Question: at which strain along [001] under uniaxial stress does Si7Sn (P2_1/m) reach a uniaxial stress of -1.069 GPa, to within 0.200 GPa? The answer comes from LDA calculations run in VASP. We only have calculations at -1.6, -0.8, +0.8 and +1.6 %, so those are the settings to choose from.

We start at +0.8 %, which gives 1.024 GPa. The value so far is too high. Since more stretching needs more tensile stress, the next setting to try is -1.6 %, which gives -2.228 GPa. A linear estimate from the last two runs points to about -0.74 %. We use -0.8 %, the closest setting available, and get -1.071 GPa. This is close enough to the target of -1.069 GPa, and the search ends after three runs.